At which biaxial strain in the (0001) plane does Ti2Nb3N5 (P-6m2) have a volume per atom of 10.61 Å³, within 0.02 Å³? This is determined with MACE-MPA-0 calculations in MACE. The answer must come from runs at -0.8, 0, +0.8 and +1.6 %, since these are the only settings that can be computed.

The first run, at 0 %, gives 10.49 Å³. Stretching a crystal usually gives it more volume. As the value is too low, +0.8 % is the next setting to try. It gives 10.62 Å³. The target is met within the tolerance, which ends the search. By interpolation, the setting for exactly 10.61 Å³ is about +0.738 %.